Thickness of a film with (110) faces required for a target ionisation energy in ZnTe (zinc blende)

Target: an ionisation energy of 5.193 eV for ZnTe (zinc blende), within 0.010 eV. Variable: thickness of a film with (110) faces. Method: PBE+D3 in VASP. The calculations use structures relaxed earlier with r2SCAN. The available settings are limited to 4.4, 8.7, 13.1 and 17.5 Å.

First run, at 17.5 Å: 5.130 eV. The first run used the setting at one end of the range, and its value came out too low. That leaves only the settings on one side, so 13.1 Å is tried next. It gives 5.148 eV. Right direction, too short a step. The next run, at 4.4 Å, gives 5.361 eV. The target lies between the results at 4.4 Å and 13.1 Å. Next run at 8.7 Å, between the two: 5.187 eV. This meets the target of 5.193 eV within tolerance, so no further runs are needed.